### Finding the pressure that gives Li2Te (antifluorite) a chosen mean nearest-neighbour distance

We want to find the pressure at which Li2Te (antifluorite) has a mean nearest-neighbour distance of 2.69 Å, give or take 0.01 Å. To get there we run WC calculations in SIESTA 5.4.2. The list of possible settings is short: 0, 1.5, 3 and 4.5 GPa. Nothing outside that list can be run.

The first run is at 0 GPa, and it gives 2.82 Å.

The value so far is too high. We know that pressure usually brings the atoms closer together, so the next setting should be on the side this points to. That is 3 GPa, and it gives 2.73 Å.

A straight line through the two most recent points crosses the target at about 4.3 GPa. Running at the nearest setting, 4.5 GPa, gives 2.69 Å.

Close enough, so no further runs are needed.